At what pressure does the density of Si4Ge4SnC (R3m) come to 4.887 g/cm³, within 0.020 g/cm³? Calculations with LDA in VASP answer this. The available settings are limited to 0, 3, 6 and 9 GPa.

We start at 6 GPa and get 4.766 g/cm³. Our current value is too low, and pressure raises the density. The search therefore moves to 9 GPa, which gives 4.896 g/cm³. That is within the tolerance, so the search ends here.